Which of the 13 crystals that contain lanthanum reaches a minimum direct gap of 2.656 eV, within 0.200 eV? We answer this by calculating candidates one at a time with HSE06 in VASP 6.6.1. We did not relax the structures with the same method. They had been relaxed with PBE before these calculations.

The mean atomic mass is already known for each candidate and is listed in the table below.

| candidate | structure | mean atomic mass (u) |
|---|---|---|
| NaLaPI | P4/mmm | 79.9 |
| La2TeO2 | I4/mmm | 87.5 |
| NaLaBiI | P4/mmm | 124.4 |
| La3ScO6 | R-3 | 55.8 |
| Ba2LaTaO6 | C2/m | 69.1 |
| LaVO4 | I4_1/amd | 42.3 |
| LaIn2BO6 | R32 | 47.5 |
| CsLaZr2O6 | Amm2 | 55.0 |
| LaAlO3 | I4/mcm | 42.8 |
| La2AsClF2 | P4mm | 71.0 |
| LaInCu2O4 | C2/m | 55.6 |
| La2CdS4 | spinel | 74.1 |
| La2O3 | P-3m1 | 65.2 |

A useful guide comes from earlier results for crystals that contain lanthanum: where the mean atomic mass is higher, the minimum direct gap is mostly smaller.

1. We started with La2AsClF2, which gives 0.866 eV.
2. The result is below the target, which points to a crystal with a lower mean atomic mass. Next is LaIn2BO6 (47.5 u), giving 2.705 eV.

This is within the tolerance, so this crystal is the one sought.